This search varies the pressure for ZnCrFeHg (P4mm). The target is a density of 11.204 g/cm³, give or take 0.030 g/cm³. The calculations use PBEsol in GPAW. We can run at 0, 2, 4, 6 and 8 GPa. No other settings are possible.

At 0 GPa, the first run yields 10.571 g/cm³. So far the result is too low. Since pressure raises the density, the next run uses 2 GPa. The result is 10.740 g/cm³. A straight line through the last two runs reaches the target at about 7.5 GPa. The nearest available setting is 8 GPa. It gives 11.216 g/cm³. This falls within the tolerance of the target value, 11.204 g/cm³. The search ends after three runs.